**Adjustment of pressure to reach a set reflectance at 589 nm for SnS2 (P6_3mc)**

Calculations with TASK in VASP 6.6.1 were used to find at which pressure the reflectance at 589 nm of SnS2 (P6_3mc) came to 24.7 %, within 0.2 %. The crystal structures had been relaxed beforehand with r2SCAN+D3(BJ). Only the settings 0, 2, 4, 6 and 8 GPa were open to calculation.

A first calculation at 0 GPa yielded 20.5 %. The value from the first run was too low, and that run had already used a setting at the limit of the range. This left settings on one side only. The run with 2 GPa gave 22.0 %. From the last two runs, a linear estimate placed the target at roughly 5.6 GPa. The nearest setting available was 6 GPa, which gave 24.0 %. A straight line through the last two runs reached the target at about 7.4 GPa. The nearest available setting, 8 GPa, gave 24.8 %. This was within the tolerance, and the search ended.

All runs were recorded in the table below, in the order in which they were carried out.

| pressure (GPa) | reflectance at 589 nm (%) |
|---|---|
| 0 | 20.5 |
| 2 | 22.0 |
| 6 | 24.0 |
| 8 | 24.8 |